# Matching a target surface energy within a set of films that contain tin

We searched 13 films that contain tin for a surface energy of 0.849 J/m² (within 0.050 J/m²). The surface energy of each candidate was computed in turn with PET-OMat-S in UPET 0.3.1.

The following table collects the mean nearest-neighbour distance for each candidate, as obtained in earlier calculations.

| candidate | crystal structure | film | mean nearest-neighbour distance (Å) |
|---|---|---|---|
| Nb2VSn(010) | Ama2 | 7.3 Å | 2.576 |
| CrSn2(0001) | P6_222 | 7.4 Å | 2.913 |
| GeSnTe2(010) | Cm | 8.6 Å | 2.864 |
| MnRh2Sn(110) | Heusler | 6.6 Å | 2.638 |
| Si3GeSnC3(11-20) | P3m1 | 8.5 Å | 1.963 |
| SrSnS2(010) | P2_1/c | 5.8 Å | 2.695 |
| Si2GeSnC2(010) | Cm | 5.2 Å | 1.987 |
| LaCu2Sn2(100) | P4/nmm | 6.7 Å | 2.729 |
| Mg2ZnNiSn2(11-20) | R3m | 6.5 Å | 2.617 |
| Ni3Sn(100) | Pmmn | 4.2 Å | 2.526 |
| Si3Ge2SnC2(11-20) | P3m1 | 5.5 Å | 2.025 |
| SnSb(001) | rock salt | 15.5 Å | 3.023 |
| CuSn(10-10) | NiAs type | 10.9 Å | 2.611 |

Among films that contain tin, a larger mean nearest-neighbour distance has mostly gone together with a lower surface energy in earlier results. This trend guides which candidate we try next.

We begin with Si3GeSnC3(11-20), whose surface energy comes out at 0.948 J/m². Since the value is too high, the next candidate should have a larger mean nearest-neighbour distance. We chose Si3Ge2SnC2(11-20), with 2.025 Å, and found 0.844 J/m². This meets the target of 0.849 J/m² within the tolerance, so the search ends with this crystal.